We searched 11 single layers for an electron affinity of 3.9 eV (tolerance 0.1 eV), calculating one candidate after another with LDA in SIESTA. The geometries used here come from an earlier relaxation with rev-vdW-DF2.

Earlier calculations give the band gap of each candidate:

| candidate | band gap (eV) |
|---|---|
| GeS | 1.546 |
| GaBi2SbTe6 | 0.263 |
| CrSBr | 0.238 |
| NiCl2 | 0.749 |
| Ge2SeS | 1.262 |
| WTe2 | 1.114 |
| MoS2 | 1.750 |
| NiPO3 | 0.457 |
| CdNi2Br6 | 0.666 |
| Sc2Ge2S5 | 1.022 |
| GeSiO3 | 4.294 |

For single layers, earlier results show that a larger band gap mostly goes with a smaller electron affinity. The choice of candidate follows this. We began with CrSBr, which gives 5.5 eV. The result is above the target, so we moved to GeS, whose band gap is larger at 1.546 eV. It gives 3.6 eV. Linearly, the target should lie at a band gap of about 1.339 eV. The nearest remaining crystal is Ge2SeS (1.262 eV), which gives 3.6 eV. Below the target, hence a smaller band gap: Sc2Ge2S5, with 1.022 eV, gives 5.1 eV. Above the target, hence a larger band gap: WTe2, with 1.114 eV, gives 3.9 eV. That identifies the crystal sought, and no further candidates are needed.